Calculations with PBEsol in VASP 6.6.1, done for one candidate at a time, are used to find which of 12 crystals of three elements has a density of 5.00 g/cm³, within 0.20 g/cm³. Already available for all candidates is the mean atomic mass, listed here.

| candidate | mean atomic mass (u) |
|---|---|
| AlGaS3 (R-3) | 38.58 |
| GePbC2 (P3m1) | 75.96 |
| AlB12C2 (R-3m) | 12.05 |
| NaHgBr3 (cubic perovskite) | 92.66 |
| YScO3 (P3m1) | 36.37 |
| GaIn3S4 (I-42m) | 67.80 |
| Sn5Te4Se (I4/mmm) | 118.29 |
| Ga2FeAu (P4/mmm) | 98.07 |
| HfTi3O8 (Immm) | 37.51 |
| K2Sb4S7 (C2/c) | 60.74 |
| CrTlTe2 (P4/mmm) | 127.89 |
| Ta2NbP3 (P3m1) | 91.29 |

For crystals of three elements, earlier results point to a trend: a higher mean atomic mass mostly comes with a higher density. The choice of candidates follows it.

1. For AlGaS3, the first candidate, the result is 3.66 g/cm³.
2. For GaIn3S4, chosen for its higher mean atomic mass of 67.80 u after a result that was too low, the calculation gives 4.85 g/cm³.

With this crystal found, the search is complete after two runs.